**Reaching a target volume per atom for Si2GeC (P3m1) by varying the biaxial strain in the (11-20) plane**

At which biaxial strain in the (11-20) plane does the volume per atom of Si2GeC (P3m1) reach 15.337 Å³, within 0.020 Å³? We answer this with PBE calculations in VASP. Runs are only possible at the following settings: -0.8, 0, +0.8 and +1.6 %.

We start at 0 %, which gives 15.491 Å³. So far the value is too high. Since stretching a crystal usually gives it more volume, the next run moves to the side that this points to, with -0.8 %, and gives 15.325 Å³. That is within the tolerance, so the search stops here. Between the runs, an interpolation suggests that 15.337 Å³ is reached exactly at about -0.742 %.